Which of 8 crystals of two elements has a density of 3.96 g/cm³, within 0.07 g/cm³? To find out, we run optB88-vdW calculations in VASP, one candidate per run.

Here is the mean atomic mass of each candidate, which is already known:

```
candidate    structure  mean atomic mass (u)
SnSe2        CdI2 type                 92.22
Al2O3             R-3c                 20.39
Mg3Sb2           P-3m1                 63.29
BAs          CsCl type                 42.87
BaO2            I4/mmm                 56.44
BAs        zinc blende                 42.87
Al2O3              R-3                 20.39
MgO2              Pa-3                 18.77
```

Going by earlier results for crystals of two elements, those whose mean atomic mass is higher mostly have a density that is higher. That steers the next pick.

1. We start with SnSe2, whose density comes out as 5.70 g/cm³.
2. The result exceeds the target, and the search turns to a lower mean atomic mass. The choice is BAs (zinc blende), at 42.87 u, which yields 5.07 g/cm³.
3. That is too high, so a crystal with a lower mean atomic mass comes next: MgO2, with a mean atomic mass of 18.77 u. It gives 3.26 g/cm³.
4. The result lies below the target. The next candidate therefore has a higher mean atomic mass, namely Al2O3 (R-3c) at 20.39 u, and gives 3.91 g/cm³.

So the search is over, since this crystal is the one being looked for.